Which of the crystals that contain arsenic reaches a given density of states near the Fermi level

The runs below search 10 crystals that contain arsenic for one whose density of states near the Fermi level is 0.14 states/eV per atom, allowing 0.02 states/eV per atom either way. Each run covers one candidate and uses r2SCAN+SOC in the unnamed code. Before these calculations, all structures were relaxed with a different method, r2SCAN. Each candidate's mean atomic mass was available from the start and is listed below.

```
candidate  structure  mean atomic mass (u)
TaVSi2As2       P4mm                  73.0
AlGa4As4N        R3m                  62.0
CuGeAsSe         R3m                  72.5
In2AsN           R3m                  79.6
Y4ScAs5         I4/m                  77.5
GaInAs2         R-3m                  83.6
ScAsS2          C2/c                  46.0
TaWAs2          Pmm2                 128.7
ZrRuAs         P-62m                  89.1
Sc2AsTe         R-3m                  73.1
```

For crystals that contain arsenic, the mean atomic mass and the density of states near the Fermi level have mostly risen together in earlier results. Those with a higher mean atomic mass tend to have a higher density of states near the Fermi level, and this guides the choice. The search begins with AlGa4As4N, which gives 0.02 states/eV per atom. The last result is too low, so a crystal with a higher mean atomic mass is next: TaVSi2As2, whose mean atomic mass is 73.0 u. It gives 0.23 states/eV per atom. By a linear estimate from the last two results, the target corresponds to a mean atomic mass near 68.3 u. The closest remaining candidate is CuGeAsSe (72.5 u), which yields 0.13 states/eV per atom. This crystal fits the search, and no further candidates are needed.